# Finding the biaxial strain in the (0001) plane at which Zr2Hf2Ti3N7 (R3m) reaches a given density

Using PET-OMAD-S in UPET, we search for the biaxial strain in the (0001) plane at which the density of Zr2Hf2Ti3N7 (R3m) lies within 0.01 g/cm³ of 8.66 g/cm³. The setting cannot be varied freely here, because results can be obtained at -0.75, 0, +0.75 and +1.5 % and at no other values.

At 0 %, the starting point, the result is 8.73 g/cm³.

So far the value is too high. Since stretching a crystal usually lowers its density, the next setting should lie on the side that corrects this, and we therefore try +1.5 %, which gives 8.60 g/cm³.

If the last two results are joined by a straight line, the target falls at about +0.81 %. We calculate at +0.75 %, the available setting nearest to it, and get 8.66 g/cm³.

Since this is close enough to the target of 8.66 g/cm³, no further runs are needed.